Calculations with PBEsol in CP2K 2026.2 were used to find the pressure at which the effective electron mass of HfTiO4 (R-3m) came to 0.869 mₑ, to within 0.005 mₑ. Runs were available for 0, 5, 10, 15 and 20 GPa, and only for these.

The search began at 20 GPa, which gave 0.849 mₑ. With the first run at the end of the range and its value too low, only one direction was left to search. The run at 15 GPa followed and returned 0.871 mₑ. The search ended here, since the result was within the tolerance. Interpolation between the runs put exactly 0.869 mₑ at about 15.45 GPa.